Identification of a crystal with a prescribed maximum zone-centre phonon frequency without LO shift among crystals that contain yttrium

Which of 12 crystals that contain yttrium has a maximum zone-centre phonon frequency without LO shift of 181.62 cm⁻¹, to within 20.00 cm⁻¹, is determined by calculating one candidate after another with SevenNet-0 in SevenNet 0.13.0.

The following table lists the mean nearest-neighbour distance of the candidates as determined in earlier calculations.

| candidate | structure | mean nearest-neighbour distance (Å) |
|---|---|---|
| YNbPt2 | Amm2 | 2.766 |
| YAl2GaO6 | R3 | 1.950 |
| LaY4P5 | R-3m | 2.859 |
| Na2YTe2F | Cmmm | 2.758 |
| GdYN2 | P4/mmm | 2.479 |
| Y4NbBi2SbSe14 | C2/m | 2.768 |
| YSc2In2N5 | Immm | 2.297 |
| YMgAuPb | F-43m | 3.133 |
| Y2TiAlO6 | Fm-3m | 2.024 |
| Ba3Y2O5F2 | I4/mmm | 2.423 |
| YTiCoNi | Pmc2_1 | 2.562 |
| YAl4N5 | R-3m | 2.105 |

In earlier results for crystals that contain yttrium, the mean nearest-neighbour distance and the maximum zone-centre phonon frequency without LO shift mostly change in opposite directions. This relation, limited to crystals that contain yttrium, served as a guide in the search.

1. A first calculation is performed for Y2TiAlO6 and yields a maximum zone-centre phonon frequency without LO shift of 809.70 cm⁻¹.
2. With the result above the target, LaY4P5 is selected next for its larger mean nearest-neighbour distance of 2.859 Å. This yields 298.54 cm⁻¹.
3. A straight line through the last two results places the target at a mean nearest-neighbour distance of about 3.050 Å. Of the remaining candidates, YMgAuPb (3.133 Å) comes closest and gives 169.83 cm⁻¹.

As this value lies within the tolerance of the target, the search among the crystals was concluded with this candidate.